Our goal is a crystal with a Young's modulus of 74.8 GPa, within 5.0 GPa, chosen from 12 crystals of space group R-3. The calculations use SevenNet-0 in SevenNet, and we run them for one candidate at a time. The table below lists the formation energy of each candidate, known from earlier calculations.

<table>
<tr><th>candidate</th><th>formation energy (eV/atom)</th></tr>
<tr><td>Ca3MgTe8</td><td>-0.914</td></tr>
<tr><td>NaAuC2N2</td><td>-0.112</td></tr>
<tr><td>La2TiPbO6</td><td>-2.846</td></tr>
<tr><td>Al2O3</td><td>-2.985</td></tr>
<tr><td>HfZnO3</td><td>-2.634</td></tr>
<tr><td>LiBiO3</td><td>-1.235</td></tr>
<tr><td>BePdF6</td><td>-1.836</td></tr>
<tr><td>Na8HfO6</td><td>-1.749</td></tr>
<tr><td>NbCo10Mo</td><td>-0.064</td></tr>
<tr><td>CdPbO3</td><td>-0.993</td></tr>
<tr><td>WMo6</td><td>-0.011</td></tr>
<tr><td>La3AlO6</td><td>-3.296</td></tr>
</table>

Earlier calculations on crystals of space group R-3 show a trend that guides our choice: crystals of this kind with a higher formation energy mostly have a lower Young's modulus.

To begin, we calculate La3AlO6 and obtain a Young's modulus of 101.2 GPa. Since the value exceeds the target, the next candidate should have a higher formation energy. The calculation for La2TiPbO6, whose formation energy is -2.846 eV/atom, gives 96.6 GPa. If we draw a straight line through the last two results, it reaches the target at a formation energy of roughly -0.713 eV/atom. The closest remaining candidate is Ca3MgTe8 (-0.914 eV/atom), which gives 10.4 GPa. A linear estimate from the last two results suggests a formation energy of about -2.357 eV/atom. Among the crystals still left, HfZnO3 is nearest, at -2.634 eV/atom. Its result is 91.9 GPa. The result is above the target. Moving to a higher formation energy leads to Na8HfO6, whose formation energy is -1.749 eV/atom. The calculation gives 71.2 GPa. That is within the tolerance, which means we have found the crystal we wanted.